Among 11 crystals of space group R3m, we search for one whose band gap is 1.329 eV within 0.060 eV. The candidates are calculated one by one with AM05, using Quantum ESPRESSO 7.5. We took the structures as relaxed with PBEsol and did not relax them again.

Each candidate's mean atomic mass is already available and is shown in the table.

| candidate | mean atomic mass (u) |
|---|---|
| Al6GaN7 | 24 |
| AlGa3P4 | 45 |
| Al2Ga2InAs5 | 68 |
| CoCuSi2As2 | 55 |
| AlInP2 | 51 |
| Hg5Se2S3 | 126 |
| Ge7Sn3 | 86 |
| CdZnS2 | 60 |
| Cd2Pb3SeS4 | 105 |
| BaZrPI | 97 |
| In5Au2Sb7 | 130 |

In crystals of space group R3m, as earlier results show, the band gap mostly decreases as the mean atomic mass becomes higher. This served as our guide in the search.

For Cd2Pb3SeS4, the first candidate, the calculated band gap is 0.546 eV. The last result falls short, so we go to Al2Ga2InAs5, where the mean atomic mass is lower (68 u). The calculation gives 0.258 eV. Against expectation, Al2Ga2InAs5 took us further from the target. The mean atomic mass is clearly not the only factor, so we keep searching. To bring the value up, we take AlGa3P4, which has a lower mean atomic mass (45 u). This gives 1.507 eV. A linear estimate from the last two results gives a mean atomic mass of about 48 u. The closest remaining candidate is AlInP2, at 51 u. It gives 1.327 eV. Since this crystal meets the target, we stop here.